# Selection from sulfur-doped crystals by substitution energy

Calculations with SevenNet-0+D3(BJ) in SevenNet were made, one candidate at a time, to find which of 13 sulfur-doped crystals had a substitution energy of 2.1 eV within 0.2 eV. The table below lists the change in volume per atom of each candidate, taken from earlier calculations.

| candidate | crystal structure | defect | change in volume (%) |
|---|---|---|---|
| Sb4Te5Se | R3m | S-doped, cell of 40 atoms | -0.319 |
| Al6Sb2As3P | Cm | S-doped, cell of 24 atoms | -1.664 |
| As2Te3 | R-3m | S-doped, cell of 35 atoms | -0.290 |
| BiSe | P-3m1 | S-doped, cell of 36 atoms | -0.502 |
| Bi3Sb3Te5Se4 | Cm | S-doped, cell of 30 atoms | -0.506 |
| In6SbAs5 | P3m1 | S-doped, cell of 36 atoms | -0.207 |
| PbO2 | Pbcn | S-doped, cell of 24 atoms | 4.993 |
| Al2AsP | R3m | S-doped, +1.2% biaxial strain in the (0001) plane, cell of 28 atoms | -1.044 |
| Si3Ge3N8 | P-6 | S-doped, cell of 28 atoms | 3.524 |
| LaClO | P4/nmm | S-doped, cell of 24 atoms | -0.284 |
| HfSn3O8 | C2/m | S-doped, cell of 24 atoms | 3.583 |
| BiTe | P-3m1 | S-doped, cell of 36 atoms | -1.101 |
| CsCl | rock salt | S-doped, cell of 32 atoms | 0.920 |

The choice was guided by earlier results for sulfur-doped crystals, in which a larger change in volume per atom mostly went with a higher substitution energy.

For S-doped In6SbAs5, the first candidate, the substitution energy came out as -0.6 eV. Since the value fell short of the target, S-doped Si3Ge3N8, with its larger change in volume per atom of 3.524 %, was taken next, giving 1.5 eV. Drawing a straight line through the last two results gave a change in volume per atom of about 4.590 %. S-doped PbO2, at 4.993 %, was closest among those left and gave 2.0 eV. That result was within the tolerance, and the search among the crystals ended with this one.